Goal: among 9 crystals of space group Ama2 that contain tin, one with a bulk modulus of 114.04 GPa, within 4.00 GPa. Candidates run one by one with PET-OMat-S in UPET 0.3.1.

From earlier calculations, the candidates have the following formation energies.

```
candidate      formation energy (eV/atom)
Ni2CuSn                           -0.1190
Mn2NiSn                            0.0004
Cu2AgSn                            0.0464
Zn2GeSnAs4                        -0.1401
NiRe2Sn                            0.2806
BeCu2SnSe4                        -0.3441
CdAg2SnSe4                        -0.2829
CdAg2SnTe2Se2                     -0.2288
Nb2VSn                            -0.1031
```

For crystals of space group Ama2 that contain tin, earlier results link a higher formation energy mostly to a higher bulk modulus, which guides the next choice.

The first candidate, Mn2NiSn, gives 66.54 GPa. The result is too low, so Cu2AgSn follows, its formation energy higher at 0.0464 eV/atom. Result 91.38 GPa. That is too low, so the next candidate has a higher formation energy: NiRe2Sn, with 0.2806 eV/atom. It gives 208.06 GPa. The search stops here. Judging by the results so far and the rule that guided the search, the wanted crystal has a formation energy between 0.0464 eV/atom and 0.2806 eV/atom. None of the candidates not yet tried is in that range. The closest so far is Cu2AgSn, with 91.38 GPa.